## The maximum zone-centre phonon frequency without LO shift of crystals of space group R-3m and the search for a target value

The question in this part is which of 17 crystals of space group R-3m has a maximum zone-centre phonon frequency without LO shift of 790 cm⁻¹, within 30 cm⁻¹, where the maximum zone-centre phonon frequency without LO shift is calculated for one candidate at a time with SevenNet-l3i5+D3(BJ) in SevenNet. Earlier calculations provide the bulk modulus of all the candidates, and these values are collected in the following table.

```
candidate    bulk modulus (GPa)
Nb2Mo2O11                 43.07
YSc4N5                   192.16
MnBi2Te2Se2               39.67
Sc4InN5                  198.91
Zr3Hf2O10                242.73
Sr2NF                     52.78
ScAuO2                   138.05
Si5PbN8                  232.82
BiSbTeSe2                 32.20
Sc3Zn2AlO8               158.18
HfGe5N8                  205.92
Mg4ZnO5                  153.74
Sc5Al3N8                 216.38
Li3AgF4                   74.67
Mg3Zn2O5                 160.85
Bi2Te3                    36.01
Sc4GaN5                  208.45
```

Among crystals of space group R-3m, previous results suggest that when the bulk modulus is higher, the maximum zone-centre phonon frequency without LO shift is mostly higher too, so this relation was used to select candidates.

Starting with Li3AgF4, the maximum zone-centre phonon frequency without LO shift comes out as 554 cm⁻¹. This is too low, so the next candidate should have a higher bulk modulus: Mg4ZnO5, with a bulk modulus of 153.74 GPa, which gives 634 cm⁻¹. As this is too low, a crystal with a higher bulk modulus was needed, so HfGe5N8 (bulk modulus of 205.92 GPa) came next and gave 793 cm⁻¹. This is close enough to the target of 790 cm⁻¹, so this crystal is the one that was sought, found after three runs.